**Si4Sn (Cm): in-plane stress as a function of biaxial strain in the (010) plane**

This entry seeks the biaxial strain in the (010) plane at which Si4Sn (Cm) has an in-plane stress of -1.41 GPa. A deviation of 0.20 GPa is accepted. The runs use WC in SIESTA. The permitted settings are -1, -0.5, +0.5 and +1 %. Runs at other settings are not possible.

At -0.5 % the result is -0.87 GPa.

The result up to now is too high. The relevant fact is that more stretching needs more tensile stress. This points toward -1 %. At -1 % the value is -1.75 GPa.

Between -1 % and -0.5 % there is no further setting. Their results enclose the target of -1.41 GPa. Each misses the tolerance. The best available result is -1.75 GPa, from -1 %. Interpolating linearly gives about -0.81 % for the target.